## Searching crystals that contain cadmium for a target maximum zone-centre phonon frequency without LO shift

The task is to find which of 15 crystals that contain cadmium has a maximum zone-centre phonon frequency without LO shift of 140 cm⁻¹, within 20 cm⁻¹. The maximum zone-centre phonon frequency without LO shift is computed with PET-OMAD-S in UPET 0.3.1, one candidate at a time. For each candidate the mean atomic mass is known in advance. The values are as follows.

| candidate | mean atomic mass (u) |
|---|---|
| La2CdGe (Amm2) | 115.7 |
| CdSnN2 (R3m) | 64.8 |
| ZnCd2TeS2 (P3m1) | 80.3 |
| Cd2PbSe3 (P3m1) | 111.5 |
| K4CdAs2 (R-3m) | 59.8 |
| Na2Cd3Te4 (P-43m) | 99.3 |
| BeCd2Te2Se (P3m1) | 94.7 |
| Mg2CdAsP (P3m1) | 53.4 |
| Be2CdS3 (I-4m2) | 37.8 |
| CaCdC2O6 (R-3) | 27.3 |
| ZnCd2Se3 (I-4m2) | 87.9 |
| Zn2Cd3Pt3 (Pmm2) | 131.7 |
| CdAgIrSn (P2_1) | 132.8 |
| Mg2Zn2CdS5 (I-4m2) | 45.2 |
| Be2Cd2HgTe5 (R3m) | 108.1 |

For crystals that contain cadmium, previous results indicate that the maximum zone-centre phonon frequency without LO shift mostly falls as the mean atomic mass rises: a higher mean atomic mass tends to mean a lower maximum zone-centre phonon frequency without LO shift. The choice of candidate follows this trend.

Starting with CdSnN2, we obtain 648 cm⁻¹. Since the value is too high, the next choice is La2CdGe, whose mean atomic mass of 115.7 u is higher. It yields 146 cm⁻¹. This is close enough to the target, and the search among the candidates ends here after two runs.